## A crystal with a chosen volume per atom among crystals of space group Cm

I ask which of 10 crystals of space group Cm has a volume per atom of 26.47 Å³, within 0.70 Å³, and calculate the volume per atom for one candidate at a time with PBE in VASP 6.6.1. I list the candidates with their mean atomic mass, which is known in advance.

```
candidate,mean atomic mass (u)
Al2CuPt,78.15
AlGa2InSb4,96.04
Ga4Sb4As3P5,71.60
InB7As3P5,35.63
Mg2ZnCd3O6,45.60
Si5GeC2,29.63
Ga3InBiSb2P,100.93
Mg4ZnHg3Te6Se2,105.49
FeCoB,41.86
Al6Ga2As7P,53.55
```

The choice is guided by a trend seen earlier for crystals of space group Cm. Where the mean atomic mass is higher, the volume per atom is mostly larger as well.

A first calculation, for Al2CuPt, gives a volume per atom of 14.36 Å³. Since the result lies below the target, I choose a candidate with a higher mean atomic mass. It is Mg4ZnHg3Te6Se2 (105.49 u), and the result is 32.81 Å³. A straight line through the last two results puts the target at a mean atomic mass of about 96.10 u. Of the candidates left, AlGa2InSb4 comes nearest with 96.04 u, and it gives 31.63 Å³. After three runs, I have not found a suitable crystal. The results and the search rule place the mean atomic mass of the wanted crystal between 78.15 u and 96.04 u, and no candidate left untried lies in that interval. The nearest value I obtained was 31.63 Å³, for AlGa2InSb4.